At what biaxial strain in the (0001) plane would the volume per atom of InSe (P6_3/mmc) reach 29.11 Å³, within 0.08 Å³? Calculations with SevenNet-l3i5+D3(BJ) in SevenNet 0.13.0 were used to find out. Only a fixed set of settings was available for the simulations: -2, -1, 0, +1 and +2 %.

The search began at -1 %, which gave 29.49 Å³. With the current value too high, the search drew on a basic fact: stretching a crystal usually gives it more volume. Following it, the next run was made at -2 % and gave 29.08 Å³. The value was within the tolerance of the target, which ended the search after two runs. The runs, interpolated, placed exactly 29.11 Å³ near -1.93 %.